We seek the share of O replaced by S at which Zr2HfTiO8 (C222) attains a volume per atom of 23.5 Å³, within 0.4 Å³, using SevenNet-l3i5 calculations in SevenNet 0.13.0. Calculations are, however, available only at 0, 25, 50, 75 and 100 %, so the answer must be drawn from these settings alone.

At 0 %, the calculation yields 13.9 Å³. At the extreme setting tried first, the value came out too low. This leaves only the settings on one side of it, and of these 25 % is the next to be tried, yielding 17.2 Å³. A linear estimate from the last two points places the target near 73 %, so the next run is at 75 %, the closest setting available. It gives 22.6 Å³. The change was in the right sense but too small, and 100 %, beyond the last setting, is tried next. This yields 23.6 Å³. This agrees with the target of 23.5 Å³ to within the tolerance, and the search ends after four runs. The runs, interpolated, suggest that 23.5 Å³ itself corresponds to approximately 97.5 %.